Here we look for a crystal with an elastic constant C11 of 261.45 GPa, within 20.00 GPa, among 14 crystals that contain zirconium. One candidate at a time is calculated with PBEsol using the unnamed code. The table below collects the volume per atom for all candidates, known from earlier calculations.

| candidate | volume per atom (Å³) |
|---|---|
| ZrHf3N4 (I4/mmm) | 11.50 |
| ZrCrCN (P4/mmm) | 10.59 |
| ZrC (rock salt) | 12.72 |
| ZrCuN2 (P3m1) | 11.67 |
| Zr2Nb2CN (P4mm) | 14.76 |
| Zr2AlSb3 (P-4m2) | 22.03 |
| ZrHf2TaN4 (I-4m2) | 11.24 |
| Zr2AuRhSn2 (R3m) | 21.35 |
| ZrVSiC (P4/mmm) | 13.66 |
| ZrHfAl4 (F-43m) | 17.13 |
| ZrVC2 (P4/mmm) | 10.82 |
| ZrTi4N5 (I4/m) | 9.85 |
| Zr2Hf2C (P4/mmm) | 18.74 |
| ZrTiC2 (P-3m1) | 11.33 |

For crystals that contain zirconium, earlier results show a common pattern: when the volume per atom is larger, the elastic constant C11 is mostly lower. Let's use that to pick candidates.

1. First on the list is ZrHf3N4, which gives an elastic constant C11 of 611.37 GPa.
2. The value lies above the target. A crystal with a larger volume per atom is therefore next: Zr2AuRhSn2, whose volume per atom is 21.35 Å³. It gives 216.04 GPa.
3. That falls short, so the next candidate is Zr2Hf2C, with a smaller volume per atom of 18.74 Å³. Its result is 230.35 GPa.
4. Next, we draw a straight line through the last two results. It meets the target near a volume per atom of 13.07 Å³, so we take ZrC, the closest remaining candidate at 12.72 Å³, and get 497.53 GPa.
5. A straight line through the last two results puts the target at a volume per atom of about 18.04 Å³. Among the crystals left, ZrHfAl4 comes nearest (17.13 Å³), and it gives 262.78 GPa.

This is the crystal we were looking for, so the search is finished.